**Screening crystals that contain silicon by mean nearest-neighbour distance**

This search goes through 12 crystals that contain silicon one at a time, calculating the mean nearest-neighbour distance with r2SCAN in the unnamed code, until one reaches 2.36 Å within 0.01 Å. The candidates with their known mean atomic mass:

```
candidate,mean atomic mass (u)
Si11Ge (R3),31.80
NiPdSi2 (Pmm2),55.32
Si3Sn5 (P-43m),84.73
Zr3VRu3Si2 (P-62m),76.00
Hf2TaNbSi4 (Pmmm),92.90
TiVSi2 (Pmmm),38.74
Si3Sn2 (R-3m),64.33
Mg3Si2GeP6 (C2),32.30
HfTi2VSi8 (Cm),45.82
SiC (zinc blende),20.05
Ga2SiS (I-42d),49.90
NbV2WSi4 (Pmm2),61.37
```

Earlier results for crystals that contain silicon suggest that the mean nearest-neighbour distance is mostly larger where the mean atomic mass is higher, and the search uses this as a guide.

1. Starting with Zr3VRu3Si2, we obtain 2.60 Å.
2. Too high. A lower mean atomic mass should help, so HfTi2VSi8 (45.82 u) comes next, giving 2.49 Å.
3. The result is above the target, so we moved to Si11Ge, whose mean atomic mass is lower at 31.80 u. It gives 2.35 Å.

This crystal matches the target of 2.36 Å, and the search stops.